Target: effective electron mass of 0.45 mₑ, tolerance 0.02 mₑ, among 15 crystals that contain aluminium. Effective electron mass is computed per candidate, using r2SCAN in VASP 6.6.1. Band gap of the candidates, from earlier calculations:

| candidate | structure | band gap (eV) |
|---|---|---|
| Al5B2N7 | R3m | 3.6 |
| YSc2AlN4 | R3m | 0.6 |
| Al5GaN6 | P31m | 4.4 |
| AlGaIn3P5 | Imm2 | 1.6 |
| La3AlO6 | Cm | 3.5 |
| AlAgS2 | I-42d | 2.5 |
| Al4In2SbAs3P2 | Cm | 1.2 |
| NaAlSi2O6 | C2/c | 6.4 |
| Al3GaIn6P10 | C2 | 1.7 |
| Sc3Al3GaBN8 | Pm | 2.7 |
| Al2SiGeO7 | Cm | 4.5 |
| Al2Ga2Sb3As | R3m | 0.7 |
| AlGaAg2S4 | P222_1 | 2.0 |
| AlB2SbP2 | P3m1 | 0.6 |
| Sc3AlB2N6 | Cm | 2.5 |

The choice follows a trend seen before in crystals that contain aluminium. A larger band gap there mostly means a larger effective electron mass.

1. Starting with AlGaAg2S4, the effective electron mass comes out as 0.22 mₑ.
2. The result is below target, so Sc3Al3GaBN8, with a larger band gap of 2.7 eV, is next. It gives 0.32 mₑ.
3. A straight line through the last two results puts the target at a band gap of about 3.6 eV. Closest remaining: Al5B2N7 (3.6 eV), giving 0.39 mₑ.
4. Line through the last two results: band gap ≈ 4.4 eV. Nearest candidate left is Al5GaN6 at 4.4 eV. It gives 0.30 mₑ.
5. Al5GaN6 moves away from the target despite its band gap. The rule of thumb is only rough. Result too low. Next candidate Al2SiGeO7, band gap 4.5 eV, larger than before. Result 0.46 mₑ.

This crystal meets the target within tolerance. The search stops here.